## Pressure and the change in volume per atom of Pb2SeS (P4/mmm)

The runs below seek the pressure at which Pb2SeS (P4/mmm) has a change in volume per atom of -6.058 %, within 0.200 %. All of them were carried out with PBEsol in VASP 6.6.1. Runs can be carried out at 1, 2, 3 and 4 GPa and at no other settings.

Starting at 1 GPa, the value obtained is -1.666 %. The search began at one end of the settings, where the result turned out too high. Only one direction was left open after that, and the following run, at 2 GPa, gave -3.236 %.

A straight line through the last two runs reaches the target at about 3.8 GPa. The nearest available setting is 4 GPa, and the run there gives -5.980 %. The result falls within the tolerance around the target -6.058 %, which ended the search after three runs.